## Dependence of the mean nearest-neighbour distance of MgZnO2 (P3m1) on the biaxial strain in the (0001) plane

The aim is to find the biaxial strain in the (0001) plane at which the mean nearest-neighbour distance of MgZnO2 (P3m1) reaches 2.0047 Å, within 0.0020 Å. Calculations with PET-OMat-S in UPET 0.3.1 are used to answer this. Calculations are available only at the settings -2, -1, 0, +1 and +2 %.

Starting at -2 %, the calculation produces 1.9817 Å. The value so far is too low. Since stretching a crystal usually moves its atoms apart, the next run used 0 %, which gave 1.9975 Å. A linear estimate from the last two results places the target near +0.9 %. The closest setting that can be used is +1 %, and it yields 2.0049 Å. This meets the target of 2.0047 Å within the tolerance, and the search concludes after three runs.